Target: a band gap of 1.26 eV, within 0.05 eV. Candidates: 8 crystals with the zinc-blende structure. Method: WC+SOC in GPAW, one candidate per run. The crystal structures had been relaxed with PBEsol before these calculations. For all candidates the mean atomic mass is available in advance:

| candidate | mean atomic mass (u) |
|---|---|
| TaC | 96 |
| SiC | 20 |
| TaGe | 127 |
| GaN | 42 |
| TiC | 30 |
| SnC | 65 |
| SiGe | 50 |
| MoC | 54 |

Earlier results show that band gaps of crystals with the zinc-blende structure mostly fall as their mean atomic masses rise. The choice of candidates follows this.

Starting with TaC, the result is 0.00 eV. Too low. Moving to a lower mean atomic mass, the next run is TiC (mean atomic mass 30 u), with a result of 0.34 eV. Below target. Next is SiC, with a lower mean atomic mass (20 u). Result: 1.27 eV. With this result the target of 1.26 eV is met. This is the crystal sought.